## Screening crystals of four elements for a target density

Among 10 crystals of four elements, a crystal with a density of 6.4 g/cm³, within 0.2 g/cm³, was sought. Candidates were calculated one after another using r2SCAN in VASP. The candidates and their known mean atomic mass were as follows.

\begin{tabular}{lrr}
\hline
candidate & structure & mean atomic mass (u) \\
\hline
AlGa3In2N6 & P3m1 & 45.82 \\
AlBiAsP & R3m & 85.46 \\
BaCaPd4Bi4 & I4/mmm & 143.90 \\
NbMo3C2N2 & Pm & 54.10 \\
BaCaTiO4 & I4mm & 41.32 \\
CuSi2SnO6 & C2/c & 33.44 \\
ZnAg2SnS4 & Pmn2\_1 & 66.01 \\
LaTaN2O & Fmmm & 72.77 \\
Ga7SbAs7P & Cm & 72.83 \\
HgPb5Se2S4 & P-6m2 & 126.90 \\
\hline
\end{tabular}

The choice was guided by earlier results for crystals of four elements: in most of them, a higher mean atomic mass came with a higher density.

Starting with Ga7SbAs7P, the result was 5.2 g/cm³. To bring the value up toward the target, AlBiAsP was taken next for its higher mean atomic mass of 85.46 u. The result was 5.2 g/cm³. The value was too low. The search moved to a higher mean atomic mass with HgPb5Se2S4 (126.90 u), which gave 6.5 g/cm³. This crystal was accepted as the one sought, which ended the search.